We want the biaxial strain in the (100) plane at which HfTaSe4 (P2/m) has a minimum optical phonon frequency of 80 cm⁻¹, with a tolerance of 1 cm⁻¹. Each run is a PBE+D3(BJ) calculation in the unnamed plane-wave code. Only the following settings can be used in a run: -2.4, -1.2, 0, +1.2 and +2.4 %.

The first setting tried is 0 %, which gives 77 cm⁻¹. Too low. A single run does not say which way to change the setting, so the next run is at +1.2 %. It gives 74 cm⁻¹. The linear estimate from the last two runs is about −1.2 %. At −1.2 %, the nearest available setting, the result is 80 cm⁻¹. The value is close enough to the target of 80 cm⁻¹, so no further run is needed.

All runs from this section are collected in the following table, in the order they were carried out.

```
strain (%)  min. optical phonon at Γ (cm⁻¹)
0                                        77
1.2                                      74
−1.2                                     80
```